Progress on adjusting biaxial strain in the (001) plane to bring the band gap of ZrHfTi2O8 (I-4) to a target value

For ZrHfTi2O8 (I-4), the task is to tune the biaxial strain in the (001) plane until the band gap is 3.040 eV, within 0.005 eV. Each setting is calculated with PBEsol in CP2K 2026.2. Before these calculations, the structures had already been relaxed with PBE. The available settings are 0, +0.5, +1 and +1.5 %, and any answer must come from this list.

A first run at 0 % yields 3.103 eV.

The first run already used the setting at the end of the range, and its value came out too high. Only settings on one side remain, so the next run used +0.5 %, which gave 3.072 eV.

A straight line through the last two runs reaches the target at about +1.02 %. The nearest setting available is +1 %, and it gives 3.039 eV.

The value is within the tolerance, and we stopped the search at this point, after three runs in total.